It is to be determined at which pressure a change in volume per atom of −8.43 % ± 0.40 % is obtained for CdTe (wurtzite). PBEsol calculations are run in VASP for this. Runs may be carried out at 1.5, 3, 4.5 and 6 GPa, and at no other settings.

First, 3 GPa is tried. This gives −6.04 %.

The value is too high. Since the direction is not yet known, 4.5 GPa is tried next, and −8.42 % is obtained.

Since the tolerance is satisfied, the search stops at this point, after two runs.